It is to be determined at which share of Si replaced by Ge the lattice parameter b of Ti3IrSi4 (Pm) is 3.788 Å, with a tolerance of 0.001 Å. PBEsol calculations in VASP 6.6.1 are used for this. Runs are possible at 0, 6.25, 12.5 and 25 % and at no other settings.

A first run was made at 0 %, giving 3.766 Å. The first run was made at an end of the available range, and the value obtained was too low. Only settings on one side therefore remain, and 12.5 % is used next. A value of 3.781 Å is obtained.

The next run was made further along, at 25 %, because the last step had not gone far enough. It gave 3.787 Å. The tolerance is met, so the search is ended here.